## Identifying, among crystals with the half-Heusler structure, a crystal with a given mean nearest-neighbour distance

Among 11 crystals with the half-Heusler structure, a crystal with a mean nearest-neighbour distance of 2.429 Å, within 0.010 Å, was sought by calculating the mean nearest-neighbour distance of one candidate after another with WC in GPAW. The table below gives the known mean atomic mass of every candidate.

| candidate | mean atomic mass (u) |
|---|---|
| ZrCoSb | 90.64 |
| NbRhPb | 134.34 |
| ScNiP | 44.87 |
| NbNiSi | 59.89 |
| ScPdAs | 75.43 |
| ScPdSb | 91.05 |
| LiZnN | 28.78 |
| ScNiSb | 75.14 |
| TiAlMo | 56.93 |
| YNiBi | 118.86 |
| HfNiGe | 103.27 |

Among crystals with the half-Heusler structure, a higher mean atomic mass has in earlier results mostly gone with a larger mean nearest-neighbour distance, which served as a guide in choosing the next candidate.

The initial candidate, NbRhPb, has a calculated mean nearest-neighbour distance of 2.694 Å. The result lies above the target, and the search moves to a lower mean atomic mass. For ScPdSb (91.05 u) the calculation yields 2.726 Å. Against the general tendency, ScPdSb lies further from the target, indicating that other factors besides the mean atomic mass play a part. Since the value exceeds the target, the next candidate is ScNiP, whose mean atomic mass is lower at 44.87 u. Its result is 2.434 Å. This crystal is therefore the one that was sought, and the search ended there.